Dependence of the maximum gap near the Fermi level of BeSe (zinc blende) on share of Se replaced by I

Calculations with the unnamed plane-wave code at the PBEsol level are used to find the share of Se replaced by I at which BeSe (zinc blende) has a maximum gap near the Fermi level of 2.15 eV ± 0.04 eV. The data set contains runs at 0, 3.7, 6.25 and 12.5 % and at no other settings.

Run 1: 12.5 %, result 1.62 eV. Result of the first run, at an extreme setting: too low. Settings on one side are therefore excluded, and 3.7 % is run next. It gives 2.45 eV. Fitting a straight line to the last two results puts the target near 6.9 %. The run at 6.25 %, the closest available setting, gives 2.13 eV. This is within the tolerance, and the search ends.